### Finding the biaxial strain in the (100) plane that gives Si2GeO6 (C2) the density we want

Here is how I looked for the biaxial strain in the (100) plane that brings the density of Si2GeO6 (C2) to 3.069 g/cm³, within 0.005 g/cm³. All runs used PBE in GPAW. Only -2.25, -1.5, -0.75 and 0 % are available as settings for these runs.

First I tried 0 % and got 3.037 g/cm³. With the current value too low, and given that stretching a crystal usually lowers its density, the sensible next step was -1.5 %. It produced 3.102 g/cm³.

The last two runs, joined by a straight line, point to roughly -0.74 %. I used -0.75 %, the closest available, and it gave 3.070 g/cm³. Since that falls inside the tolerance, no further runs were needed. In total it took three runs.

In case it helps, the table below has each of these runs, in the order they were made.

\begin{tabular}{lr}
\hline
strain (\%) & density (g/cm³) \\
\hline
0 & 3.037 \\
-1.5 & 3.102 \\
-0.75 & 3.070 \\
\hline
\end{tabular}